Calculations with PET-OMat-S, run in UPET, were set up to find the biaxial strain in the (0001) plane at which the mean nearest-neighbour distance of Co4Ni2Rh (R3m) reached 2.4913 Å, give or take 0.0010 Å. Only a fixed set of settings was available for the simulations: -1.5, 0, +1.5 and +3 %.

A first calculation at 0 % yielded 2.4797 Å.

The value so far was too low. Since stretching a crystal usually moves its atoms apart, the next run used +3 %, which gave 2.4913 Å.

This matched 2.4913 Å closely enough, and the search was complete.